Pressure and the entropy at 298 K of BAs (zinc blende)

This search looked for the pressure that brought the entropy at 298 K of BAs (zinc blende) to 15.3 J/(K·mol of atoms), within 0.1 J/(K·mol of atoms), using PBEsol calculations in Quantum ESPRESSO. The settings open to the runs were limited to 0, 3, 6, 9 and 12 GPa.

At 0 GPa, the first result was 15.8 J/(K·mol of atoms). Because the first run had already used an extreme setting and its value was too high, the search could only move in one direction. The next run used 3 GPa, which gave 15.6 J/(K·mol of atoms).

Continuing the same way, the next run was made at 9 GPa, giving 15.1 J/(K·mol of atoms). The straight line through the two latest points met the target at about 6.6 GPa. At 6 GPa, the nearest available setting, the result was 15.3 J/(K·mol of atoms). Since this lay within the tolerance, the search was complete.

The following table records every run described above, in order of execution.

```
pressure (GPa)  entropy at 298 K (J/(K·mol of atoms))
0                                                15.8
3                                                15.6
9                                                15.1
6                                                15.3
```